Our aim was to find a candidate among 9 crystals that contain indium with a band gap within 0.1 eV of 1.7 eV. The calculations were done one crystal at a time in VASP with LAK. The geometries were relaxed first, using PBE, and then kept fixed for these calculations. For every candidate the mean atomic mass is already known, and we list it here.

| candidate | structure | mean atomic mass (u) |
|---|---|---|
| GaInSb2 | P-4m2 | 107.0 |
| Sc2AlInN4 | C2/m | 36.0 |
| GaInSbAs | Pmm2 | 95.3 |
| GaInAs2 | P1 | 83.6 |
| AlIn3N4 | Pm | 53.4 |
| AlGa3In4N8 | Pm | 50.5 |
| AlIn3As2N2 | P3m1 | 68.7 |
| In2Te3 | Imm2 | 122.5 |
| In2Cu | I4/mmm | 97.7 |

For crystals that contain indium, a higher mean atomic mass usually goes along with a smaller band gap, based on earlier results. This helped us choose the next candidate.

1. We started with GaInSbAs, which gives 0.0 eV.
2. The value is below the target, so we picked Sc2AlInN4, which has a lower mean atomic mass (36.0 u). Its result is 2.2 eV.
3. From a straight line through the last two results, the target lies at a mean atomic mass of about 49.5 u. The nearest candidate left is AlGa3In4N8, with 50.5 u, giving 1.1 eV.

That is where we had to stop. Our results and the search rule point to a mean atomic mass somewhere between 36.0 u and 50.5 u, and none of the candidates left on the list sits in that range. Sc2AlInN4 came closest, with 2.2 eV.